The band gap of TiSiO4 (C2) depends on the biaxial strain in the (001) plane. Target: 5.342 eV, tolerance 0.007 eV. Each run is an HSEsol calculation in VASP 6.6.1. Structures were not relaxed in these runs. They had been relaxed earlier with PBE. The run grid is fixed at 0, +0.5, +1 and +1.5 %. Points between these settings cannot be run.

The first run is at +0.5 %. It gives 5.441 eV. That is too high. One run does not show which way to go, so a second run is made at +1 %. It gives 5.397 eV. By a straight line through the last two results, the target lies at about +1.63 %. Closest setting: +1.5 %. It gives 5.341 eV. The target was 5.342 eV. This result is within the tolerance, so the search stops.

The runs above are summarized in the table below, oldest first.

```
strain (%)  band gap (eV)
0.5                 5.441
1                   5.397
1.5                 5.341
```